To find a crystal with a mean nearest-neighbour distance of 2.533 Å within 0.030 Å among 13 crystals that contain silicon, candidates are calculated one after another with LDA in GPAW 26.7.0.

Known values of mean atomic mass for the candidates are as follows.

```
candidate      structure  mean atomic mass (u)
SiGeP2              P3m1                    41
SiGeSe2S2             C2                    54
ScNbSi2O8          I-4m2                    27
SiSn2C             P-4m2                    69
NaAlSi            P4/nmm                    26
Mo6Si2Ge           P-62m                    78
Ti3SiO8              R-3                    25
TiSiC2            P6_3mc                    25
TiTaSiGe              Pm                    82
MgSiN2              P3m1                    20
VCoSi       half-Heusler                    46
HfSiO4             F-43m                    45
Si3Ge5Sn3C          P3m1                    68
```

For crystals that contain silicon, earlier results link a higher mean atomic mass with a larger mean nearest-neighbour distance in most cases, which indicates where to look next. MgSiN2 comes first and gives 1.774 Å. Since the result falls short of the target, the next choice is Si3Ge5Sn3C, whose mean atomic mass of 68 u is higher. It yields 2.357 Å. A straight line through the last two results puts the target at a mean atomic mass of about 82 u. Of the remaining candidates, TiTaSiGe comes nearest with 82 u and gives 2.507 Å. This is the crystal sought, and the search ends.